There are 9 crystals of space group Pnnm that contain oxygen to choose from, and the target is a volume per atom of 14.8 Å³, within 0.2 Å³. Each candidate gets its own PBE calculation in VASP 6.6.1.

For every candidate, the mean atomic mass is known in advance, as follows.

| candidate | mean atomic mass (u) |
|---|---|
| Hg2O | 139 |
| AgO2 | 47 |
| SnO2 | 50 |
| MnO2 | 29 |
| Nb2O | 67 |
| Hf2O | 124 |
| Al2O3 | 20 |
| V2O | 39 |
| PbO2 | 80 |

For crystals of space group Pnnm that contain oxygen, earlier calculations suggest that the volume per atom is mostly larger when the mean atomic mass is higher. The choice of candidates follows that trend.

First up is Hf2O, with a result of 15.4 Å³.

Above the target, then. Next in line is PbO2, chosen for its lower mean atomic mass of 80 u, and it gives 14.8 Å³.

This is the crystal the search was looking for, found after two runs.